## Search over pressure for a target Fermi velocity of NiAgAsBr (R3m)

Which pressure gives NiAgAsBr (R3m) a Fermi velocity of 3.475 ×10⁵ m/s, to within 0.010 ×10⁵ m/s? This is determined by calculations with PBE in VASP. Calculations are limited to 0, 1.5, 3, 4.5 and 6 GPa.

Run 1, at 0 GPa: 3.257 ×10⁵ m/s. The value from the first run, taken at a range limit, is under the target. The search continues on the one open side with 3 GPa, which gives 3.409 ×10⁵ m/s. A straight line through the last two runs reaches the target at about 4.3 GPa. The nearest available setting is 4.5 GPa, which gives 3.474 ×10⁵ m/s. That meets the target of 3.475 ×10⁵ m/s. Search complete.

All runs from the text above, in order of execution, are collected in the table below.

```
pressure (GPa)  mean Fermi velocity (×10⁵ m/s)
0                                        3.257
3                                        3.409
4.5                                      3.474
```